We want to find the pressure that brings the lattice parameter c of AlN (wurtzite) to 4.9886 Å, with a tolerance of 0.0040 Å, using PBE calculations in CP2K 2026.2. We are restricted to the settings 0, 2, 4 and 8 GPa, and no other runs can be performed.

We begin at 4 GPa and obtain 4.9698 Å.

So far the value is too low. Since pressure usually shortens the lattice parameters, the next setting should lie on the side that corrects this, and we therefore try 2 GPa, which gives 4.9884 Å. Since this is close enough to the target of 4.9886 Å, no further runs are needed.